**Locating a crystal of required minimum optical phonon frequency among crystals of space group Imm2**

A crystal is sought among 12 crystals of space group Imm2 whose minimum optical phonon frequency lies within 6.00 cm⁻¹ of 87.81 cm⁻¹. The candidates are calculated in turn with MACE-MPA-0+D3(BJ), run in MACE 0.3.16.

Values of bulk modulus, known from earlier calculations, are as follows for each candidate.

| candidate | bulk modulus (GPa) |
|---|---|
| CdHg4Te4S | 40.1 |
| Mg2ZnCd2S5 | 62.4 |
| Ga2InN3 | 147.1 |
| Al3PN2 | 153.7 |
| AlGa2SbAs2 | 65.8 |
| SrSc2TiO6 | 117.8 |
| Mg3Zn4O7 | 132.2 |
| CdHg4Te5 | 38.9 |
| Zr3Ge3N8 | 166.0 |
| AlGa2N3 | 171.4 |
| Al4GaP5 | 98.2 |
| LuYAl2O6 | 188.3 |

The choice is guided by a trend seen in earlier results for crystals of space group Imm2: where the bulk modulus is higher, the minimum optical phonon frequency is mostly higher. We start with Al3PN2, which gives 191.61 cm⁻¹. The result is above the target. The next candidate should have a lower bulk modulus, and CdHg4Te4S (bulk modulus 40.1 GPa) gives 19.09 cm⁻¹. Linear estimate from the last two results: the target should lie at a bulk modulus near 85.4 GPa. The closest remaining candidate is Al4GaP5, with 98.2 GPa. Its result is 85.60 cm⁻¹. Al4GaP5 meets the target with 85.60 cm⁻¹, after three runs.